# Tuning the mean nearest-neighbour distance of Mg2TiGeO6 (R3) by biaxial strain in the (0001) plane

Calculations with rigid-ion Morse in LAMMPS were used to locate the biaxial strain in the (0001) plane at which the mean nearest-neighbour distance of Mg2TiGeO6 (R3) came to 1.916 Å, within 0.002 Å. Only the settings 0, +1.2, +2.4 and +3.6 % were available for the calculations.

A first calculation was performed at 0 % and yielded 1.904 Å. The next step followed from the fact that stretching a crystal usually moves its atoms apart. Given that the value so far was too low, +2.4 % was evaluated and produced 1.926 Å.

A straight line through the last two runs reached the target at about +1.3 %. The nearest available setting, +1.2 %, gave 1.915 Å. This value fell within the tolerance, so the search was concluded after three runs.